The aim is to find which of 8 crystals of the ReO3 type has a shear modulus of 17.8 GPa, within 2.0 GPa. The shear modulus is calculated for one candidate at a time with PBE in GPAW.

For each candidate, the mean nearest-neighbour distance was already available from earlier calculations:

| candidate | mean nearest-neighbour distance (Å) |
|---|---|
| InF3 | 2.090 |
| AlF3 | 1.828 |
| YH3 | 2.123 |
| WSe3 | 2.471 |
| YCl3 | 2.637 |
| WO3 | 1.914 |
| YF3 | 2.182 |
| YBr3 | 2.792 |

Earlier results for crystals of the ReO3 type show that those with a larger mean nearest-neighbour distance mostly have a lower shear modulus. This was used to guide the choice of the next candidate.

YBr3 is calculated first, with a result of 14.1 GPa.

Too low, so a crystal with a smaller mean nearest-neighbour distance is tried: YCl3, at 2.637 Å, which gives 16.8 GPa.

This crystal is therefore the one the search was looking for.